Which strain along [110] under uniaxial stress gives K2S (antifluorite) the wanted volume per atom

The volume per atom of K2S (antifluorite) should come to 33.39 Å³, within 0.02 Å³. The question is which strain along [110] under uniaxial stress achieves this, and r2SCAN calculations in GPAW settle it. The calculations could be run only at -1.5, -0.75, 0, +0.75 and +1.5 %.

At 0 %, the first calculation yields 33.50 Å³. So far the value is too high. Physics tells us that stretching a crystal usually gives it more volume. That points the search toward -0.75 %. The run there gives 33.40 Å³. That is within the tolerance, so the search ends here.